Setting the band gap of LiNbO3 (R-3) by varying the pressure

We look for the pressure that brings the band gap of LiNbO3 (R-3) to 3.85 eV, allowing a tolerance of 0.01 eV. The calculations use PBEsol in VASP 6.6.1. Since calculations could be done at 0, 4, 8 and 12 GPa only, the question must be answered among these values.

The search opens with a run at 0 GPa, which gives 3.95 eV.

Starting from the end of the range gave a value that was too high. That leaves settings on one side only. With 8 GPa the result is 3.89 eV.

From a straight line through the two latest points, the target should lie at roughly 13.3 GPa. A run at 12 GPa, the nearest setting to this, yields 3.85 eV.

This lies within the tolerance, so 3.85 eV counts as reached after three runs in total.